We want to find, among 9 crystals that contain selenium, one whose maximum atomic spin moment is 1.98 μB to within 0.08 μB. Each candidate is calculated in turn with PBE in CP2K. These calculations start from structures previously relaxed with rev-vdW-DF2.

The following table gives the density of states near the Fermi level of the candidates, as found in earlier calculations.

| candidate | structure | DOS within 0.2 eV of the Fermi level (states/eV per atom) |
|---|---|---|
| VSnTe3Se | P3m1 | 0.424 |
| NbFeTe2Se2 | P2/m | 0.760 |
| ZrVSnSe6 | P3m1 | 0.367 |
| ZrPtMoSe6 | R3 | 0.861 |
| HfVSnSe6 | P3m1 | 0.335 |
| TiVSnSe6 | P3m1 | 0.384 |
| ZrReSnSe6 | P3m1 | 0.365 |
| Ti2CrSe4S2 | P3m1 | 0.402 |
| VPtSnSe6 | P3m1 | 0.355 |

Earlier results for crystals that contain selenium show that those with a higher density of states near the Fermi level mostly have a smaller maximum atomic spin moment. This guides the choice of the next candidate.

1. The first candidate is VSnTe3Se, and its maximum atomic spin moment comes out as 1.46 μB.
2. The value lies below the target, so the next candidate should have a lower density of states near the Fermi level. We choose VPtSnSe6 (0.355 states/eV per atom) and obtain 1.95 μB.

This is the crystal that was sought, so the search ends here.